Adjusting the shear strain between [1-100] and [11-20] to reach a set minimum direct gap in ZnCdTe2 (R3m)

The aim was to find the shear strain between [1-100] and [11-20] for which ZnCdTe2 (R3m) has a minimum direct gap of 0.624 eV, to a tolerance of 0.004 eV. Calculations were carried out with PBEsol in GPAW. Runs are available at 0, +1.12, +2.25 and +3.38 % and at no other settings.

The first run was performed at +2.25 % and gave 0.653 eV. The value is too high, and one point alone does not indicate the direction of the trend. A second run at +1.12 % gave 0.682 eV. A linear estimate based on the last two runs places the target near +3.4 %. We therefore calculated at +3.38 %, the closest available setting, and obtained 0.624 eV. This meets the target: at +3.38 %, the value is 0.624 eV, reached after three runs.